Which of 10 crystals that contain tin has an effective electron mass of 0.31 mₑ, within 0.01 mₑ? We calculate the effective electron mass candidate by candidate with r2SCAN in VASP 6.6.1. For each candidate, the minimum direct gap is known from earlier calculations. The table lists these values.

| candidate | minimum direct gap (eV) |
|---|---|
| SnBrCl (Cmmm) | 2.2 |
| SnSeS (I2_12_12_1) | 2.0 |
| Ge4SnC (P2_1) | 0.7 |
| ZnSnN2 (P2_1/c) | 0.5 |
| GeSnC2 (Cm) | 2.2 |
| Ti2SnO6 (C222) | 4.1 |
| Au2HgSnSe3S (Cm) | 0.6 |
| Ba3SrSn2O8 (Amm2) | 3.4 |
| KSnAs (P6_3mc) | 0.7 |
| Tl2SnBiAsS6 (P3) | 1.4 |

Earlier results indicate that, among crystals that contain tin, the effective electron mass is mostly larger when the minimum direct gap is larger. We let this guide the search.

1. The first candidate is Ba3SrSn2O8, and its effective electron mass comes out as 0.39 mₑ.
2. To lower the result, we pick SnBrCl, whose minimum direct gap is smaller at 2.2 eV. The calculation gives 0.30 mₑ.

The result lies within the tolerance. We take this crystal as the answer and end the search.